We look for an effective electron mass of 0.395 mₑ, within 0.030 mₑ, among 17 crystals of space group I-42m. One crystal is calculated at a time. The method is r2SCAN, and the program is the unnamed code.

Previously calculated values of the minimum direct gap are shown below. Each row is one candidate.

| candidate | minimum direct gap (eV) |
|---|---|
| ZrHf2SnS8 | 1.59 |
| BaCaSn2O6 | 2.39 |
| ZrHf2SnO8 | 4.55 |
| NaZn2AlTe4 | 1.72 |
| Mg2AlAgTe4 | 2.31 |
| SrCaHf2O6 | 4.78 |
| Zn2GaCuS4 | 1.75 |
| Zr2GeSnO8 | 3.38 |
| Mg2GaAgSe4 | 2.00 |
| Mg2AlAgSe4 | 2.46 |
| AlAgHg2S4 | 0.91 |
| Zr2HfSnO8 | 4.52 |
| BeAl2SiN4 | 4.04 |
| Li2HgSiTe4 | 1.17 |
| Na3BiO4 | 2.06 |
| LaYGa2O6 | 4.16 |
| Mg2AlAgS4 | 3.17 |

Candidates are chosen with one trend in mind. In earlier results for crystals of space group I-42m, those with a larger minimum direct gap mostly show a larger effective electron mass. The first candidate is LaYGa2O6. Its effective electron mass comes out as 0.752 mₑ. The value exceeds the target. The search moves to a smaller minimum direct gap. Mg2AlAgSe4 has 2.46 eV and gives 0.193 mₑ. The last two results, joined by a straight line, suggest a minimum direct gap of about 3.07 eV. Mg2AlAgS4 is nearest among those left, at 3.17 eV. It gives 0.261 mₑ. This lies below the target. Next is BeAl2SiN4, whose minimum direct gap is larger, at 4.04 eV. Its result is 0.374 mₑ. This crystal is the one that was searched for.